Which of 11 crystals that contain aluminium has a density of 6.92 g/cm³, within 0.10 g/cm³? The density is calculated with PBEsol in VASP 6.6.1, one candidate at a time. The following table gives the known mean atomic mass for each candidate.

| candidate | structure | mean atomic mass (u) |
|---|---|---|
| Al2Ni2CuRu | P-4m2 | 56.0 |
| TiAl2Cu | R3m | 41.3 |
| AlGaInN3 | Cc | 42.3 |
| Al2AsP | Cc | 40.0 |
| Al6CuRu5 | Cmmm | 60.9 |
| TiAl6W | C2/m | 49.2 |
| LuScAl2O6 | P-6m2 | 37.0 |
| Mn3Al4 | Immm | 39.0 |
| TiAl4Co2 | Cm | 39.1 |
| ScAl3Ga2N6 | Cm | 29.1 |
| ZnAl6Pd | Pmmm | 41.7 |

Earlier results for crystals that contain aluminium show that those with a higher mean atomic mass mostly have a higher density. This guides the choice.

The search starts with LuScAl2O6, which gives 5.23 g/cm³.

Since the value is too low, we choose TiAl6W, whose mean atomic mass is higher, at 49.2 u. Its result is 5.42 g/cm³.

Too low. A higher mean atomic mass should help, so the next candidate is Al6CuRu5, with a mean atomic mass of 60.9 u. It gives 7.67 g/cm³.

A linear estimate based on the last two results points to a mean atomic mass of about 57.0 u. We take Al2Ni2CuRu, whose mean atomic mass of 56.0 u is closest among those left, and get 6.32 g/cm³.

The search therefore ends without a match. Taken together, the results so far and the rule that guided the search place the mean atomic mass of the wanted crystal between 56.0 u and 60.9 u, yet none of the untried candidates falls in that range. The nearest value came from Al2Ni2CuRu, at 6.32 g/cm³. This conclusion rests on four runs.